Search for a target electron affinity among films with (100) faces

Calculations with PBE in SIESTA, carried out for one candidate at a time, are used to find which of 12 films with (100) faces has an electron affinity of 0.8 eV within 0.1 eV. All structures had been relaxed with PBEsol prior to the calculations reported here.

The table below lists the band gap of each candidate, taken from earlier calculations.

| candidate | crystal structure | film | band gap (eV) |
|---|---|---|---|
| Ga2PN(100) | Pmn2_1 | 3.5 Å | 2.81 |
| HfSnO4(100) | Cmmm | 13.6 Å | 1.47 |
| Sc5InN6(100) | C2/m | 9.5 Å | 0.56 |
| Sr2HfTiO6(100) | I4/m | 5.6 Å | 3.59 |
| ZnSiN2(100) | Pna2_1 | 5.2 Å | 2.43 |
| SrCaTi2O6(100) | I-42m | 8.1 Å | 2.49 |
| MgHg4Te5(100) | I-4m2 | 9.2 Å | 1.14 |
| Ga3SbAs2(100) | Imm2 | 4.1 Å | 1.42 |
| Si5Ge4C(100) | Imm2 | 3.7 Å | 0.72 |
| LiBeAs(100) | P4/nmm | 7.5 Å | 1.31 |
| Cs5Br4Cl(100) | I4/m | 22.6 Å | 4.34 |
| MgSiN2(100) | Pna2_1 | 5.3 Å | 2.51 |

Earlier results for films with (100) faces show that those with a larger band gap mostly have a smaller electron affinity. This trend guides the choice of candidates. The first candidate is Sr2HfTiO6(100), with an electron affinity of 1.4 eV. Since the result is too high, Cs5Br4Cl(100) is chosen next for its larger band gap (4.34 eV). Its calculation yields 0.8 eV. This crystal is therefore the one sought, and the search ends.